### Searching crystals that contain molybdenum for a target volume per atom

Among 13 crystals that contain molybdenum, we searched for one with a volume per atom of 19.5 Å³, within 0.4 Å³, calculating the volume per atom with LDA in VASP for one candidate at a time.

The previously known mean atomic mass of the candidates is tabulated below.

| candidate | structure | mean atomic mass (u) |
|---|---|---|
| TiMo3 | Immm | 84 |
| Al6CuRuMo | I4mm | 47 |
| Nb3AlCuMo3 | Pmm2 | 82 |
| MoSe2 | P6_3/mmc | 85 |
| ZrCr2MoN4 | P3m1 | 43 |
| Co2AgMo | P4/mmm | 80 |
| VMo3N4 | P-3m1 | 49 |
| TaNbAlMo3 | Cmm2 | 98 |
| RuMo7 | Im-3m | 97 |
| CoMo3 | Cmmm | 87 |
| MoSi2 | I4/mmm | 51 |
| ReMoTe2S2 | P-6m2 | 100 |
| Ti3MoC4 | I4/mmm | 36 |

Among crystals that contain molybdenum, a higher mean atomic mass had mostly gone with a larger volume per atom in earlier results, and this was used to select the next candidate.

The search started with MoSi2 and obtained 13.1 Å³.

As the result was too low, RuMo7 followed, with a higher mean atomic mass of 97 u. It gave 14.9 Å³.

This result was too low, so a crystal with a higher mean atomic mass was taken next: ReMoTe2S2, with 100 u, gave 19.7 Å³.

This value fell within the tolerance, so the crystal was accepted and the search was concluded.